### Tuning the mean nearest-neighbour distance of Sb2Te3 (R-3m) by shear strain between [1-100] and [0001]

For Sb2Te3 (R-3m), we seek the shear strain between [1-100] and [0001] at which the mean nearest-neighbour distance equals 3.0557 Å within 0.0004 Å, using rev-vdW-DF2 calculations in VASP. For reference, the available settings are 0, +1.12, +2.25 and +3.38 %, and no others.

At +3.38 %, the first calculation yields 3.0520 Å. Since the first run already used the outermost setting and fell short, only one side of the range is left to try. With +2.25 %, the value comes out at 3.0555 Å. The result meets the target within the tolerance, which ends the search after two runs.